**Searching over strain along [100] under uniaxial stress for a target uniaxial stress in Ni2Pt2Si3Ge (Pm)**

At which strain along [100] under uniaxial stress does the uniaxial stress of Ni2Pt2Si3Ge (Pm) come to 1.7 GPa, within 0.2 GPa? I answered this with PET-OMat-S calculations in UPET. The available settings are -1.5, -0.75, +0.75 and +1.5 %. No runs are possible between or beyond these values.

I began with a run at -1.5 % and got -1.9 GPa. At this point the result was too low. It is known that more stretching needs more tensile stress, and that told me which side to search on. The next setting was +0.75 %, with a result of 0.8 GPa. The last two runs put the target at about +1.50 % on a straight line. At +1.5 %, the nearest available setting, I got 1.6 GPa. Since this lies within the tolerance, no further runs were needed. The search took three runs in total.